Target volume per atom of AlCuTe2 (I-42d) by varying the biaxial strain in the (100) plane

We searched for the biaxial strain in the (100) plane that brings the volume per atom of AlCuTe2 (I-42d) to 26.48 Å³ within 0.07 Å³, using PBEsol in the unnamed code. No setting other than -3, -1.5, 0, +1.5 and +3 % can be run.

The first run, at 0 %, gives 26.83 Å³.
The value so far is too high. Since stretching a crystal usually gives it more volume, the next setting is -3 %, which gives 26.12 Å³.
A straight line through the last two runs reaches the target near -1.5 %. The nearest available setting, -1.5 %, gives 26.48 Å³.
That matches 26.48 Å³ within tolerance, so the search stops here, after three runs.